For Ga2O3 (C2/m), we seek the thickness of a film with (001) faces at which the surface energy equals 1.377 J/m² within 0.001 J/m², using r2SCAN calculations in VASP. For reference, the available settings are 5.6, 11.3, 16.9 and 22.6 Å, and no others.

The first run, at 16.9 Å, gives 1.374 J/m².
With the value too low and only one point so far, we add a run at 22.6 Å, which gives 1.377 J/m².
This lies within the tolerance, so the search ends after two runs.